**Biaxial strain in the (001) plane required for a target volume per atom in In6AsP5 (C222)**

This section finds, by PET-MAD-S 1.6 calculations in UPET 0.3.1, the biaxial strain in the (001) plane at which the volume per atom of In6AsP5 (C222) comes within 0.04 Å³ of 25.87 Å³. Calculations are available only at -2.4, -1.6, -0.8 and 0 %.

At −0.8 %, the calculation yields 25.98 Å³. It is known that stretching a crystal usually gives it more volume. As the value so far is too high, the search continued with −2.4 %. The result was 25.59 Å³. By a linear estimate from the two latest runs, the target lies at about −1.25 %. The run is made at −1.6 %, the nearest possible setting, and gives 25.79 Å³. The search ends without a match. Settings −1.6 % and −0.8 % are neighbours and their results enclose 25.87 Å³, yet both fall outside the tolerance. Closest: −1.6 %, 25.79 Å³. Interpolated setting for the target: about −1.26 %.